**Adjusting the pressure to reach a wanted mean nearest-neighbour distance in SrHfAl2O6 (P4/mmm)**

Problem: at which pressure does the mean nearest-neighbour distance of SrHfAl2O6 (P4/mmm) reach 1.9874 Å, within 0.0009 Å? We answer this with calculations using PBE in GPAW 26.7.0. Runs are possible only at the settings 0, 1.5, 3 and 6 GPa.

Start with a run at 1.5 GPa. This gives 1.9922 Å. The value so far is too high. We know that pressure usually brings the atoms closer together. This tells us which side to search. The next setting is 3 GPa, and it gives 1.9879 Å. That is close enough to 1.9874 Å. No further run is needed.